At what biaxial strain in the (001) plane does the density of SiGe (Pmna) equal 3.950 g/cm³ to within 0.007 g/cm³? This is determined by PET-MAD-S 1.6 calculations in UPET. Runs can be performed at -3, -2, -1 and 0 %, and at no other setting.

The first run, at 0 %, gives 3.904 g/cm³.

It is known that stretching a crystal usually lowers its density. With the present value too low, the next run uses -1 % and gives 3.948 g/cm³.

The tolerance is met, and no further runs are needed. The search took two runs.